**Matching a set volume per atom for ZrNb2O6 (Immm) by varying the biaxial strain in the (001) plane**

At which biaxial strain in the (001) plane does the volume per atom of ZrNb2O6 (Immm) come to 10.84 Å³, within 0.01 Å³? Calculations with SevenNet-l3i5, run in SevenNet 0.13.0, are used to find out. The settings open to calculation are limited to -2.25, -1.5, -0.75 and 0 %.

Starting at 0 %, the result is 10.97 Å³. At this stage the result is too high. It is known that stretching a crystal usually gives it more volume, so the search moved to −0.75 %, which gave 10.91 Å³.

A straight line through the last two runs reaches the target at about −1.62 %. The nearest available setting is −1.5 %, which gives 10.84 Å³. This meets the target within the tolerance, so the search is complete after three runs.